Matching a required density within crystals of four elements

The density of 17 crystals of four elements is calculated one candidate at a time, with SevenNet-l3i5 in SevenNet, until one reaches 2.38 g/cm³ within 0.20 g/cm³.

Each candidate is listed with its known mean atomic mass:

| candidate | structure | mean atomic mass (u) |
|---|---|---|
| Y2VPO8 | I-4m2 | 32 |
| Pd2Pt2Si3Ge | Pm | 95 |
| Cs4NbTlBr12 | R-3m | 99 |
| Ca4Mg3Ge4Pb | P-43m | 61 |
| HfNbPb2O6 | P4/mmm | 78 |
| NbCo2NiSi2 | Pmn2_1 | 54 |
| Sr2ZrSnO6 | Amm2 | 48 |
| BaHf2PbO6 | I4mm | 80 |
| Sc2AsPO8 | I-4m2 | 27 |
| TiWSi2Ge2 | F222 | 72 |
| ZrSnPb2O6 | Amm2 | 72 |
| LaGa3B4O12 | R32 | 29 |
| Sr2ZrSi2O8 | P4bm | 35 |
| Li4ZrS3O | Cmc2_1 | 26 |
| Zr2HfSiO8 | Pmm2 | 43 |
| Sr2RuSnO6 | C2/m | 49 |
| LaLuY2O6 | I-42m | 59 |

For crystals of four elements, earlier results link a higher mean atomic mass to a higher density in most cases. The choice follows this rule. The first candidate is Y2VPO8, with a density of 4.08 g/cm³. The value lies above the target, so Li4ZrS3O is chosen for its lower mean atomic mass, 26 u. It yields 2.37 g/cm³. This is within the tolerance, and the search stops at this crystal after two runs.